## Which of the point defects in crystals that contain aluminium has the wanted maximum gap near the Fermi level

The target is a maximum gap near the Fermi level of 2.35 eV, within 0.07 eV. There are 9 point defects in crystals that contain aluminium to choose from. Candidates are calculated one by one, using PBEsol in VASP 6.6.1. For each candidate, the distance to the site's neighbours has already been calculated. The values are collected below.

```
candidate	crystal structure	defect	mean distance to neighbours (Å)
Al3B5N8	Cm	Ge-doped, cell of 32 atoms	1.884
Sc2AlInN4	I-4m2	Ga-doped, cell of 32 atoms	2.235
Al3AsP2	C222	25% Se	2.532
ScAlInN3	P3m1	8.33% O	2.280
Al2GaSb3	I-4m2	Se-doped, cell of 30 atoms	2.595
AlP	Imm2	Se-doped, −1% biaxial strain in the (110) plane, cell of 32 atoms	2.522
Al3InO6	Cm	16.7% N	2.066
Al2O3	R-3c	F-doped, cell of 40 atoms	2.072
Al3GaO6	R3	16.7% Sn	2.209
```

Earlier results cover point defects in crystals that contain aluminium. In them, the maximum gap near the Fermi level is mostly smaller where the distance to the site's neighbours is larger. This helps decide which candidate to try.

The search begins with F-doped Al2O3. The maximum gap near the Fermi level is 5.48 eV. That is too high. So the next crystal should have a larger distance to the site's neighbours. The choice is Se-doped Al2GaSb3, with a distance to the site's neighbours of 2.595 Å. It gives 0.54 eV. Too low. The next candidate needs a smaller distance to the site's neighbours. That is ScAlInN3 with 8.33% O, at 2.280 Å. Its result is 1.75 eV. This lies below the target. A smaller distance to the site's neighbours should help. Al3GaO6 with 16.7% Sn is taken next, with a distance to the site's neighbours of 2.209 Å. The result is 2.38 eV. This crystal meets the target of 2.35 eV. The search is complete.